We sought the pressure at which the volume per atom of TiOF2 (P4/mmm) reaches 13.88 Å³, within 0.03 Å³, using PBE calculations in Quantum ESPRESSO. Only the settings 0, 1.5, 3, 4.5 and 6 GPa are accessible in the present set of runs.

Our initial setting of 0 GPa gives 14.35 Å³. At this stage the result was too high. It is known that pressure lowers the volume per atom, so 3 GPa was chosen next, giving 14.03 Å³.

Linear estimation from the last two results places the target near 4.4 GPa, so we ran 4.5 GPa, which yields 13.88 Å³. No further settings were tried, as this value falls within the tolerance. The search thus required three runs.

A full record of the runs, kept in the order of execution, is given in the table below.

```
pressure (GPa),volume per atom (Å³)
0,14.35
3,14.03
4.5,13.88
```